Our question concerns Os (hcp): what pressure brings its change in volume per atom to -0.751 %, give or take 0.050 %? To find out, we run PBE calculations in VASP. Only 1.5, 3, 4.5 and 6 GPa are available as settings for the runs, and any answer must be chosen from among them.

The first calculation, at 1.5 GPa, yields -0.368 %.

Since the first run already sat at an end of the range and came out too high, the search can only move the other way. 3 GPa gives -0.725 %.

The result is within the accepted tolerance, so we can stop.